Which of 13 crystals of space group P6_3/mmc has a longitudinal speed of sound of 6.207 km/s, within 0.200 km/s? The longitudinal speed of sound is calculated for one candidate at a time, with r2SCAN in the unnamed code.

The mean nearest-neighbour distance of every candidate is known from earlier calculations. Here they are.

```
candidate  mean nearest-neighbour distance (Å)
Ge                                       2.452
Zr2TlC                                   2.526
InCuO2                                   1.917
Rb3W2Cl9                                 2.642
Ti2AlB                                   2.369
Rb3Mo2Cl9                                2.648
Zr2RuN                                   2.412
Rb3Cr2Cl9                                2.572
SrCuN                                    2.371
Si                                       2.353
Zr2RuC                                   2.431
Ti2InGe                                  2.622
Zr2AlC                                   2.486
```

Among crystals of space group P6_3/mmc, a larger mean nearest-neighbour distance mostly goes with a lower longitudinal speed of sound. Earlier results show this. We use it to pick the next candidate.

The first candidate is Rb3Cr2Cl9. Its longitudinal speed of sound comes out at 2.857 km/s. The value is below the target. Next is Si, with a smaller mean nearest-neighbour distance of 2.353 Å. It gives 9.004 km/s. Draw a straight line through the last two results. It reaches the target near a mean nearest-neighbour distance of 2.453 Å. The closest remaining candidate is Ge (2.452 Å), which gives 5.241 km/s. A straight line through the last two results puts the target at a mean nearest-neighbour distance of about 2.427 Å. Of those left, Zr2RuC comes nearest, at 2.431 Å. It gives 6.083 km/s. That is close enough to 6.207 km/s. The search ends after four runs.